## Finding a crystal with a given Debye temperature among crystals that contain antimony

The search covers 14 crystals that contain antimony, with the goal of a Debye temperature of 381 K within 6 K. One candidate at a time is calculated with PBEsol, run in VASP. For each candidate, the mean nearest-neighbour distance has been computed before. The following table lists these values.

| candidate | mean nearest-neighbour distance (Å) |
|---|---|
| LuY3Ni4Sb4 (P-43m) | 2.700 |
| BaMg2SbAs (C2/m) | 2.874 |
| KBeSb (P6_3/mmc) | 2.815 |
| Ga4Sb2AsP (P3m1) | 2.487 |
| Al3GaSb2As2 (Pm) | 2.511 |
| GaIn3SbP3 (Amm2) | 2.486 |
| AlGaSbAs (Cm) | 2.509 |
| Al6SbAs4P (C222) | 2.446 |
| K4Mg4Sb3As (I4mm) | 3.048 |
| IrSbS (P2_13) | 2.461 |
| Sn2SbBr (P-6m2) | 3.097 |
| MgGeSbAs (I2_12_12_1) | 2.550 |
| Al2Ga2BiSb3 (Pmm2) | 2.668 |
| AlGaIn2Sb4 (Amm2) | 2.710 |

The search is guided by a trend seen in earlier results for crystals that contain antimony, where a larger mean nearest-neighbour distance mostly comes with a lower Debye temperature. For AlGaSbAs, the first candidate, the result is 297 K. The value is below the target. The next candidate therefore has a smaller mean nearest-neighbour distance: Al6SbAs4P, at 2.446 Å, gives 375 K. This is the crystal the search was looking for, so no further candidates need to be checked.